### Strain along [0001] under uniaxial stress needed for the target volume per atom of ScAlN2 (P3m1)

Goal: the strain along [0001] under uniaxial stress at which the volume per atom of ScAlN2 (P3m1) reaches 12.41 Å³, within 0.01 Å³. Calculations with r2SCAN in the unnamed plane-wave code answer this. At present, runs can be done only at -0.75, 0, +0.75 and +1.5 %.

Run 1 at +0.75 % gives 12.38 Å³.

It is known that stretching a crystal usually gives it more volume. With the value too low, the next setting is +1.5 %, and it gives 12.41 Å³.

This is within tolerance of the target, so the search ends.